The 9 candidates are crystals of space group R3m that contain phosphorus, and the aim is a minimum optical phonon frequency of 46.2 cm⁻¹ within 2.0 cm⁻¹. Calculations use PBE+D4 in CP2K, one candidate per run.

Known in advance for all candidates is the mean atomic mass, given in the following table.

```
candidate  mean atomic mass (u)
InTlP2                       95
GaTlP2                       84
In5As4P                      90
Hg2PBr                      128
AlGaSbP                      62
Al2AsP                       40
GaBP2                        36
TlAuP2                      116
AlTlP2                       73
```

Previous results for crystals of space group R3m that contain phosphorus indicate that a higher mean atomic mass mostly comes with a lower minimum optical phonon frequency. Candidates were chosen with this in mind. The search starts with AlGaSbP, for which a minimum optical phonon frequency of 59.8 cm⁻¹ is obtained. Too high. Next comes AlTlP2, whose mean atomic mass is higher (73 u). Result: 61.2 cm⁻¹. The rule of thumb fails for AlTlP2: its result lies further from the target. The mean atomic mass therefore does not decide alone. More candidates follow. Since the last value exceeds the target, a candidate with a higher mean atomic mass is chosen. GaTlP2 (84 u) gives 45.9 cm⁻¹. With this, a crystal matching the target of 46.2 cm⁻¹ is identified. The search ends here.